Let us find the biaxial strain in the (001) plane at which CaLiN (Pnma) reaches a strain normal to the plane of -0.7 %, to within 0.1 %. We try settings one at a time, calculating each with VASP at the PBEsol level. Only the settings -2, -1, +1 and +2 % are open to us, so we work with these.

As a starting point we take -2 %, which gives 1.5 %.

With the result too high, we use a piece of physics: a crystal that is stretched in a plane usually gets thinner across it. That puts the next setting at +1 %, and the calculation gives -0.7 %. That is close enough to the target of -0.7 %, and we can stop.